To find which of 11 crystals that contain germanium reaches a Debye temperature of 588.3 K (within 20.0 K), candidates were run one by one with PET-OMAD-S+D3(BJ) in UPET.

From earlier calculations, the volume per atom of each candidate is:

```
candidate	volume per atom (Å³)
Zn2Cu4SiGeSe8 (Amm2)	20.354
SiGe4SnN8 (Pm)	12.303
SiGeSe2S2 (P1)	22.371
In4GeP2Te (I-42m)	27.661
Zn2SiGeAs4 (I-4)	21.213
Si7GeC8 (Pm)	10.351
GeSn3O8 (R-3)	10.344
Si2Ge3SnN8 (Pm)	12.133
Ge3C5 (Cm)	10.119
Ru4Si3Ge (R3)	12.755
Si3Ge2SnN8 (Pm)	11.733
```

Earlier results for crystals that contain germanium show that those with a larger volume per atom mostly have a lower Debye temperature. This guides the choice of candidates.

First up is Ru4Si3Ge, at 465.1 K.

With the result too low, the search moves to Ge3C5, whose volume per atom is 10.119 Å³, a smaller value. It yields 784.6 K.

On a linear estimate, the target corresponds to a volume per atom of about 11.739 Å³. Running Si3Ge2SnN8, the closest remaining candidate at 11.733 Å³, gives 576.7 K.

Target of 588.3 K met. This crystal is the one the search was after.